## Matching a target minimum direct gap among crystals of space group P1

Among 12 crystals of space group P1, we look for one with a minimum direct gap of 3.69 eV, within 0.10 eV, calculating each candidate separately with PBE in VASP.

The table lists the formation energy of each candidate, taken from earlier calculations.

```
candidate,formation energy (eV/atom)
GaInSiGeO7,-1.9545
Zr3HfO8,-3.4863
SiGe3Sn4N8,-0.0513
Li3TaTe4O12,-1.5989
Na3LiFe4Se8,-0.5722
AlInSiGeO7,-2.2325
ZrHfSi2N4O2,-1.7596
Al5GaWO12,-2.5564
ZrSi2GeN4O2,-1.4096
YAl6InO12,-2.8234
Na3LiFe4S8,-0.7024
ScInSiGeO7,-2.3896
```

Earlier results indicate that, for crystals of space group P1, the minimum direct gap is mostly smaller where the formation energy is higher. The choice of candidates follows this pattern.

For ScInSiGeO7, the first candidate, the calculated minimum direct gap is 3.15 eV. Too low. A lower formation energy should help, so YAl6InO12 (-2.8234 eV/atom) comes next and yields 3.64 eV. With this result, the search has found its crystal after two runs.